# Worked example: the biaxial strain in the (010) plane at which NbW2MoSi8 (P2/m) reaches a given volume per atom

The task is to find the biaxial strain in the (010) plane at which NbW2MoSi8 (P2/m) has a volume per atom of 13.713 Å³, within 0.020 Å³. Each trial is a PET-MAD-S 1.6 calculation in UPET 0.3.1. It should be borne in mind that the computations are limited to 0, +0.75, +1.5 and +2.25 %.

The opening run is made at 0 %, and it returns 13.582 Å³.

Our value is too low at this stage. Since stretching a crystal usually gives it more volume, the next setting to try is +1.5 %, and it gives 13.875 Å³.

From a linear estimate, about +0.67 % should hit the target. The closest available setting is +0.75 %, and its result is 13.725 Å³.

The value is now close enough to 13.713 Å³, and no further runs are needed.